Calculations with MEAM in LAMMPS 22 Jul 2025 were used to find the biaxial strain in the (001) plane giving MnFe2Co8Ni (Cmm2) a density of 8.839 g/cm³, within 0.020 g/cm³. The set of settings was fixed in advance at -3.6, -2.4, -1.2 and 0 %, so runs could be made at these values only.

The search began at 0 %, which gave 8.548 g/cm³. The value so far was too low. Since stretching a crystal usually lowers its density, the next run used -1.2 %, which gave 8.644 g/cm³.

From the last two runs, a linear estimate pointed to about -3.6 %. At -3.6 %, the nearest setting available, the result was 8.848 g/cm³. This was close enough to 8.839 g/cm³, and the search was closed after three runs.